Determination of the strain along [001] under uniaxial stress at which WSi2 (I4/mmm) attains a target mean nearest-neighbour distance

For WSi2 (I4/mmm), the strain along [001] under uniaxial stress giving a mean nearest-neighbour distance of 2.5563 Å, with a tolerance of 0.0050 Å, was searched for. The calculations were carried out at the PBE level using VASP. The accessible settings are restricted to -3.6, -2.4, -1.2 and 0 %, and no runs are possible at any other value.

The first run, at 0 %, gave 2.6134 Å.

So far the result is too high. It is known that stretching a crystal usually moves its atoms apart. Accordingly, -1.2 % is chosen as the next setting, and 2.5841 Å is obtained.

A straight line through the last two runs reaches the target at about -2.3 %. The nearest available setting, -2.4 %, was used next and gave 2.5532 Å.

The tolerance is met, and the search is concluded with three runs in total.

In the table below, each run described above is given in the order of execution.

<table>
<tr><th>strain (%)</th><th>mean nearest-neighbour distance (Å)</th></tr>
<tr><td>0</td><td>2.6134</td></tr>
<tr><td>-1.2</td><td>2.5841</td></tr>
<tr><td>-2.4</td><td>2.5532</td></tr>
</table>